At which pressure does the lattice parameter a of ScGaGe2S5 (P3m1) reach 3.5950 Å, within 0.0060 Å? We answer this with calculations using rev-vdW-DF2 in VASP. Runs are available at 0, 2, 4, 6 and 8 GPa and at no other settings.

To begin, we try 0 GPa. The result is 3.7118 Å. Our current value is too high. Because pressure usually shortens the lattice parameters, the next run uses 4 GPa, and the result is 3.6479 Å. Drawing a straight line through the last two results, we expect the target near 7.3 GPa. We run at 8 GPa, the closest setting we can use, and get 3.5972 Å. We are now close enough to the target of 3.5950 Å, and the search is complete after three runs.